# Matching a wanted minimum direct gap within crystals that contain cadmium

Target: a minimum direct gap of 1.029 eV, with a tolerance of 0.060 eV, from a pool of 10 crystals that contain cadmium. We calculate candidates one by one with PBE+D3 in Quantum ESPRESSO. The table shows the mean nearest-neighbour distance of every candidate, taken from earlier calculations.

```
candidate,structure,mean nearest-neighbour distance (Å)
MgZnCdS3,P3m1,2.41
ZnCdTe2,P-4m2,2.70
Cd4HgTe5,Imm2,2.83
CdCO3,R-3c,1.50
Zn5CdSe6,P3m1,2.46
In2CdO4,spinel,2.20
Zn3CdSe4,P-43m,2.48
CaCd2As2,P-3m1,2.77
CdS,rock salt,2.72
CaCd2P2,P-3m1,2.68
```

In earlier results for crystals that contain cadmium, the minimum direct gap was mostly smaller where the mean nearest-neighbour distance was larger. This tells us which candidate to try next. We start with CdCO3: 3.670 eV. Too high. We move to a larger mean nearest-neighbour distance and take Zn3CdSe4, with 2.48 Å, which gives 1.044 eV. This is the crystal we were after, found after two runs.